Finding a crystal of chosen minimum direct gap among crystals that contain antimony

Calculations with PBE in Quantum ESPRESSO are run on one candidate at a time to find which of 15 crystals that contain antimony has a minimum direct gap of 0.72 eV, within 0.09 eV. Earlier calculations give the following volume per atom for each candidate.

```
candidate,volume per atom (Å³)
Al2SbAs (P-4m2),26.7
Cs3SbAsCl9 (P3m1),34.4
TaPb2SbS6 (C2/m),24.7
K2BiSbO6 (R3),17.0
AlIn3SbP3 (Amm2),27.3
B4SbP3 (P-43m),13.2
Zn3Sb2O8 (C2/c),15.9
Y2BiSbO7 (Imma),14.2
K2NbSbO6 (Fm-3m),13.0
Zr4Co4BiSb3 (P-43m),19.2
LiAu2SbI6 (P4/m),38.4
Ba4Sb2O (I4/mmm),36.7
Al2SbAs (P3m1),26.7
Sr6BiSbN2 (Fm-3m),28.6
InAlSb2 (R3m),33.1
```

For crystals that contain antimony, earlier data link a larger volume per atom to a smaller minimum direct gap in most cases, and this steers the selection.

1. The search starts with B4SbP3, which gives 0.92 eV.
2. Too high, so the search moves to a larger volume per atom and takes Zn3Sb2O8, with 15.9 Å³. The result is 1.45 eV.
3. Contrary to the rule of thumb, the result for Zn3Sb2O8 moves away from the target, so the volume per atom is only a rough guide. The search continues. As the value is above the target, Al2SbAs (P-4m2) is chosen next for its larger volume per atom of 26.7 Å³. It yields 0.69 eV.

Close enough to 0.72 eV, so this crystal is the one looked for.